Which of 10 crystals of space group Cmmm had a maximum atomic spin moment of 1.393 μB, within 0.080 μB? To find out, we calculated the maximum atomic spin moment of one candidate at a time, using revPBE in SIESTA 5.4.2. The structures used here came from an earlier relaxation with PBE.

For each candidate, the density of states near the Fermi level was available from earlier calculations, and we gathered these values into the table below.

```
candidate  DOS within 0.2 eV of the Fermi level (states/eV per atom)
MnFe3Co2                                                       0.713
AlFe2B2                                                        0.310
Fe3Co2Pt                                                       0.915
MnFe2                                                          1.071
Fe3Co2Pd                                                       0.916
TiVO4                                                          0.486
Fe3Co2Ni                                                       0.959
HfVO4                                                          0.488
TiRuO4                                                         0.573
Co3Rh                                                          1.285
```

Our choice was guided by earlier results for crystals of space group Cmmm. In those, a higher density of states near the Fermi level had mostly come with a larger maximum atomic spin moment.

We started with Fe3Co2Pt. Its maximum atomic spin moment was 2.934 μB.

Too high. We moved to a crystal with a lower density of states near the Fermi level and chose AlFe2B2, at 0.310 states/eV per atom. Its result was 1.390 μB.

Since this matched the target of 1.393 μB closely enough, we had found the crystal we wanted.